## AlN (wurtzite): biaxial strain in the (0001) plane required for a target band gap

Calculations with r2SCAN in VASP 6.6.1 determine at which biaxial strain in the (0001) plane the band gap of AlN (wurtzite) reaches 5.14 eV within 0.03 eV. Calculations are available only at -1, 0, +1 and +2 %.

We start at 0 %, which gives 4.94 eV. This falls short of the target, and a single point does not show which way to move. A run at +2 % gives 4.51 eV. From a straight line through the last two results, the target lies at about -0.9 %. We run at -1 %, the nearest setting available, and obtain 5.15 eV. This meets the target within tolerance, which ends the search.

All runs described above are listed below in the order in which they were performed.

| strain (%) | band gap (eV) |
|---|---|
| 0 | 4.94 |
| 2 | 4.51 |
| -1 | 5.15 |